The strain along [010] under uniaxial stress at which HfTiGe2O8 (Pm) reaches a target volume per atom

The aim was to find the strain along [010] under uniaxial stress that brings the volume per atom of HfTiGe2O8 (Pm) to 16.879 Å³, within 0.008 Å³. The calculations used PBEsol in VASP 6.6.1. Calculations are available only at 0, +0.8, +1.6 and +2.4 %.

The first run, at 0 %, gave 16.824 Å³. So far the result is too low. It is known that stretching a crystal usually gives it more volume. The search therefore moves to +1.6 %. There the value is 16.934 Å³. From the last two runs, a linear estimate puts the target at about +0.80 %. The run at the nearest setting, +0.8 %, yielded 16.881 Å³. This meets the tolerance. In total, the search required three runs.